The question was at which biaxial strain in the (001) plane the minimum direct gap of NbAlPb2O6 (P4/mmm) would come to 0.877 eV, with a tolerance of 0.009 eV. Calculations with PBE in FLEUR were used to answer it. Runs could be carried out only at -1, 0, +1 and +2 %.

A first run was made at 0 %. It gave 0.941 eV. Because the value was too high and one run could not tell the direction, the next run was placed at +1 %. It gave 0.881 eV. This was close enough to the target, and we stopped the search at that point.